**Tuning the in-plane stress of WMo3N2 (Imm2) by biaxial strain in the (100) plane**

At what biaxial strain in the (100) plane is the in-plane stress of WMo3N2 (Imm2) equal to 4.76 GPa, within 1.00 GPa? We answer with PBE runs in VASP. Only the settings -1.6, -0.8, +0.8 and +1.6 % can be used for runs.

Start at +1.6 %: the result is 8.87 GPa. Because more stretching needs more tensile stress, a result that is too high calls for -0.8 % next. It gives -5.14 GPa. A straight line through the last two runs reaches the target at about +0.90 %. The nearest available setting is +0.8 %, which gives 4.66 GPa. This lies within the tolerance, so the search ends after three runs.